Goal: find, among 10 crystals that contain iridium, a crystal whose net spin moment per atom is 2.30 μB within 0.09 μB. Calculations use PBE+U in VASP, one candidate at a time. Earlier calculations already give the volume per atom of every candidate, listed below.

| candidate | structure | volume per atom (Å³) |
|---|---|---|
| GdIrC2 | Pnma | 12.6 |
| CoPt2IrO6 | Cmmm | 11.5 |
| GdGa7Ir3 | R-3c | 17.5 |
| Eu3In4Ir4 | I-43m | 25.0 |
| Gd5Zn4Ir2 | Pbam | 22.7 |
| Sr3FeIrO6 | R-3c | 13.8 |
| Eu2Zn2Al9Ir | Cmcm | 18.5 |
| Ba3CoIr2O9 | P6_3/mmc | 13.8 |
| GdPt3IrAs6 | C2/c | 19.8 |
| LiEuIr | Pnma | 20.6 |

Earlier results for crystals that contain iridium show that those with a larger volume per atom mostly have a larger net spin moment per atom. This guides the choice among the candidates.

Gd5Zn4Ir2 is calculated first and gives 3.32 μB.

Too high. Next is Eu2Zn2Al9Ir, which has a smaller volume per atom (18.5 Å³), giving 0.00 μB.

The two most recent results, joined by a straight line, point to a volume per atom of roughly 21.4 Å³. LiEuIr, with 20.6 Å³, is the nearest remaining candidate, and its calculation gave 2.31 μB.

Close enough to 2.30 μB. This crystal is the one, found after three runs.